Which of 13 crystals that contain arsenic has a volume per atom of 28.857 Å³, to within 0.600 Å³? To find out, the volume per atom is calculated for one candidate at a time with MS2 in VASP. For every candidate, the mean atomic mass is known in advance:

\begin{tabular}{lr}
\hline
candidate & mean atomic mass (u) \\
\hline
Al3InAsP3 (Pmm2) & 45 \\
Al3Ga2AsN4 (Imm2) & 35 \\
As2SeO2 (I4/mmm) & 52 \\
AlIn2As3 (I-4m2) & 80 \\
AlGaSbAs (R3m) & 73 \\
TiAs (NiAs type) & 61 \\
Sn3As4 (P-43m) & 94 \\
Tl3AsSe3 (R3m) & 132 \\
Li3As (P6\_3/mmc) & 24 \\
Al2GaSb2As (P3m1) & 74 \\
BaFe2As2 (I4/mmm) & 80 \\
Ca2Cd2SbAsI2 (Fmm2) & 94 \\
AlAs (rock salt) & 51 \\
\hline
\end{tabular}

The choice is guided by what earlier results show for crystals that contain arsenic: those with a higher mean atomic mass mostly also have a larger volume per atom.

Beginning with BaFe2As2, we obtain a volume per atom of 19.017 Å³. Too low, so we turn to a higher mean atomic mass, choosing Tl3AsSe3 (132 u), which gives 28.750 Å³. With that result, the search has found its crystal, after two runs.